### Finding the biaxial strain in the (10-10) plane that gives Ga2O3 (R-3c) a chosen minimum direct gap

For Ga2O3 (R-3c), we search for the biaxial strain in the (10-10) plane that brings the minimum direct gap to 3.990 eV, allowing a deviation of 0.005 eV. All runs use r2SCAN+D3(BJ)-ATM in the unnamed code. The crystal structures used here had been relaxed beforehand with r2SCAN. Only the following settings are available for runs: -3.6, -2.4, -1.2 and 0 %.

At 0 %, the starting point, the result is 3.807 eV. An initial calculation at the limit of the range gave a value below the target. Only settings in one direction are therefore left, and -1.2 % follows with 3.936 eV. The change was in the right direction but too small. Going further, to -2.4 %, we find 3.988 eV. Since this is within the tolerance, the search is finished after three runs.

The following table gathers each run mentioned above, arranged in the order in which it was made.

| strain (%) | minimum direct gap (eV) |
|---|---|
| 0 | 3.807 |
| -1.2 | 3.936 |
| -2.4 | 3.988 |